Which of 9 films with (010) faces has an ionisation energy of 5.9 eV, to within 0.1 eV? Candidates are calculated one after another with PBEsol in Quantum ESPRESSO. Earlier calculations provide the mean nearest-neighbour distance for every candidate, as given in the following table.

```
candidate	crystal structure	film	mean nearest-neighbour distance (Å)
HfTiO4(010)	P2_1/m	3.8 Å	1.8547
Ta2O5(010)	Pmmn	13.0 Å	1.9294
Sc3InN4(010)	C2/m	8.0 Å	2.1368
ZnSiAsP(010)	Cc	11.6 Å	2.2956
Sc3AlInN5(010)	Cm	6.7 Å	2.1276
Si2GeN4(010)	P2_1/m	7.4 Å	1.7082
Ag2GeS3(010)	Cmc2_1	3.5 Å	2.2407
AuBiO3(010)	Ama2	13.2 Å	2.0337
Rb2S(010)	Pnma	5.0 Å	3.1219
```

Previous results for films with (010) faces suggest that the ionisation energy is mostly lower when the mean nearest-neighbour distance is larger, and the candidates are chosen accordingly.

The first candidate is Rb2S(010), whose ionisation energy comes out as 2.2 eV. Too low. The search turns to Sc3AlInN5(010), whose mean nearest-neighbour distance of 2.1276 Å is smaller, and finds 4.1 eV. This lies below the target. With its smaller mean nearest-neighbour distance of 1.7082 Å, Si2GeN4(010) is calculated next and gives 5.9 eV. This crystal therefore meets the target of 5.9 eV within the tolerance and is the one sought.